**Screening of crystals that contain aluminium for a target formation energy**

One of 11 crystals that contain aluminium is to be identified whose formation energy comes to −1.628 eV/atom, within 0.100 eV/atom. The candidates are calculated in turn with r2SCAN in VASP 6.6.1. Earlier calculations provide the volume per atom for all candidates. These values are collected below.

| candidate | structure | volume per atom (Å³) |
|---|---|---|
| La2YAlO6 | R-3 | 13.0 |
| Al2InSi3C3N3 | P31m | 11.1 |
| Ti5Al10Rh | P4mm | 15.5 |
| Ti5Al3N8 | C2/m | 9.1 |
| Ba2NbAlO6 | Fm-3m | 12.7 |
| Al2GaAs3 | Cm | 22.8 |
| Al3Pd2 | P-3m1 | 15.9 |
| ScAl5N6 | C2/m | 8.8 |
| AlInSbAs | Pm | 28.8 |
| Al6CuRh | P-6m2 | 15.2 |
| AlCuPt2 | I4/mmm | 13.8 |

The selection relies on a trend found earlier for crystals that contain aluminium: a larger volume per atom mostly accompanies a higher formation energy. The first candidate is Al2InSi3C3N3, whose formation energy comes out as −0.739 eV/atom. The value lies above the target. Choosing a smaller volume per atom, the next candidate is ScAl5N6 at 8.8 Å³, giving −1.566 eV/atom. The crystal thus meets the target of −1.628 eV/atom, and no further candidate is examined.